## Tuning the lattice parameter c of GaIn3N4 (Pm) by share of N replaced by As

Calculations with PBEsol in VASP 6.6.1 are used to find the share of N replaced by As that brings the lattice parameter c of GaIn3N4 (Pm) to 10.0635 Å, within 0.0800 Å. Calculations can be done at 0, 25, 50, 87.5 and 100 % and at no other setting.

The search begins at 25 %, with a result of 8.9142 Å.

Too low as it stands, the result leaves the direction open, so a second run is made at 0 %, giving 8.2125 Å.

A linear estimate from the last two runs puts the target at about 66 %. The nearest available setting, 50 %, gives 9.0515 Å.

Moving in the same direction, since the last step did not go far enough, the next run at 100 % yields 10.1015 Å.

With this value the target of 10.0635 Å is met, and no further run is needed.

To reach exactly 10.0635 Å, the setting would need to be about 98.2 %, as interpolation between runs shows.